For PdPtSi (Pm), we seek the biaxial strain in the (001) plane at which the density comes to 12.390 g/cm³ within 0.008 g/cm³, using SevenNet-l3i5 calculations in SevenNet. Calculations are available only at 0, +0.75, +1.5 and +2.25 %, so the answer must be chosen from these settings.

At 0 %, the starting point, the result is 12.441 g/cm³. The value so far is too high. Since stretching a crystal usually lowers its density, the next run uses +1.5 %, which gives 12.335 g/cm³. A straight line through the last two runs reaches the target near +0.72 %. The nearest available setting, +0.75 %, gives 12.388 g/cm³. This agrees with the target of 12.390 g/cm³ within the tolerance, so the search ends after three runs.